## Selecting a crystal with a target density from crystals that contain hafnium

Calculations with r2SCAN in VASP 6.6.1 are used to search 11 crystals that contain hafnium for one whose density comes to 7.326 g/cm³, allowing a deviation of 0.300 g/cm³, with one candidate calculated at a time. The search can draw on the mean atomic mass, known for every candidate and set out in the table below.

```
candidate	structure	mean atomic mass (u)
CaHfPb2O6	P4mm	73
SrCaHfSnO6	F-43m	52
HfIrSb	half-Heusler	164
Hf3Ti2O10	I4/mmm	53
HfAl2Ru	F-43m	83
Zr3Hf	P-6m2	113
NaLaZrHfO6	F-43m	53
ZrHfGe2O8	I-4	45
HfSn3O8	P-4m2	55
HfTi7S8	P-6m2	48
HfW5N6	P-6m2	98
```

The choice of candidates is guided by earlier results for crystals that contain hafnium, in which the density is mostly higher where the mean atomic mass is higher.

The search begins with HfW5N6, whose density comes out as 15.784 g/cm³. The result is too high, so a candidate with a lower mean atomic mass is needed, and ZrHfGe2O8, at 45 u, gives 7.239 g/cm³. This crystal is therefore the one that was sought, and the search ends here.